Using PET-OMAD-S in UPET, calculate the mean nearest-neighbour distance of 9 crystals of space group R-3m that contain tin one by one until one comes to 2.540 Å within 0.020 Å. Before starting, the mean atomic mass of each crystal is available, as follows.

| candidate | mean atomic mass (u) |
|---|---|
| ZnSnTe2 | 109.8 |
| Sn4SeS3 | 81.2 |
| Si4Sn | 46.2 |
| Si3Sn | 50.7 |
| ZrSn3Se8 | 89.9 |
| HfSn3S8 | 65.9 |
| Li5Sn2 | 38.9 |
| InAuSn | 143.5 |
| TiSnN2 | 48.6 |

Past results for crystals of space group R-3m that contain tin: where the mean atomic mass is higher, the mean nearest-neighbour distance is mostly larger too. Choosing candidates on that basis. The first crystal calculated is ZrSn3Se8, giving 2.700 Å. That is above the target. Moved to a lower mean atomic mass with HfSn3S8, at 65.9 u. Result: 2.557 Å. This crystal meets the target of 2.540 Å. Search ended after two runs.